The aim was to find the number of layers that brings the electron affinity of GeSe (Pnma) to 3.505 eV, within 0.020 eV. The calculations used HSE06@PBE in GPAW. The calculations used structures that had previously been relaxed with rev-vdW-DF2. Runs can be performed at 1, 2, 3 and 4 layers, and at no other setting.

The initial run at 2 layers resulted in 3.316 eV. The result fell short of the target. A second run at 3 layers was needed to see which way to move, and it gave 3.411 eV. The last change moved toward the target but fell short. A run further on, at 4 layers, gave 3.511 eV. This lies within the tolerance of the target value. No further runs are needed.